### Searching crystals that contain niobium for a wanted density of states near the Fermi level

We have 14 crystals that contain niobium. We want one with a density of states near the Fermi level of 1.058 states/eV per atom, give or take 0.030 states/eV per atom. Each candidate is calculated separately with r2SCAN in the unnamed code. Here is the volume per atom of each candidate. We know these from earlier calculations.

```
candidate           volume per atom (Å³)
NbSiO4 (Cmmm)                      9.651
HfNbPb2O6 (P4/mmm)                13.755
TiNbWSi6 (P2)                     13.922
NbVSi (P3m1)                      16.005
Ta6Nb (R-3)                       18.055
NbCo4Mo (C2/m)                    12.751
Nb2Mo3 (R-3m)                     16.502
Nb3Ru2N5 (R-3m)                   10.341
Ti3NbN4 (Pm-3m)                    9.833
NbSn2SbO6 (Pmm2)                  15.053
ZrNbCN (I4_1md)                   11.763
NbW7 (Cmmm)                       16.115
TaNb2CN2 (P3m1)                   11.035
NbW2Si6 (C222)                    13.695
```

Among crystals that contain niobium, earlier results link the two properties. A larger volume per atom mostly comes with a higher density of states near the Fermi level. That guides the next choice.

Take ZrNbCN first. It gives 0.305 states/eV per atom. The result is too low, so the next volume per atom should be larger. Ta6Nb has 18.055 Å³. It gives 1.304 states/eV per atom. Fit a line through the two latest results. It suggests a volume per atom of roughly 16.506 Å³. Among the rest, Nb2Mo3 is closest with 16.502 Å³. That gives 0.528 states/eV per atom. Here is where the search ends. The results so far, together with the rule we searched by, put the wanted crystal at a volume per atom between 16.502 Å³ and 18.055 Å³. None of the untried candidates falls in that window. The closest we got was Ta6Nb, at 1.304 states/eV per atom. That took three runs in total.